Adjusting strain along [0001] under uniaxial stress to reach a chosen minimum direct gap in Si2Ge3Sn (P3m1)

I wanted to find the strain along [0001] under uniaxial stress at which the minimum direct gap of Si2Ge3Sn (P3m1) reaches 1.09 eV, within 0.01 eV, using B3LYP calculations in PySCF 2.15.1. All structures used here had first been relaxed with LDA. My runs are restricted to a fixed set of settings, namely -1, -0.5, 0, +0.5 and +1 %.

Starting point: −0.5 %, result 1.03 eV. The value is below the target. To find the direction, I tried 0 %, which gave 1.05 eV. A straight line through the last two runs reaches the target at about +1.00 %. The nearest available setting is +1 %, which gave 1.09 eV. The result lies within the tolerance of the target, so no further runs are needed.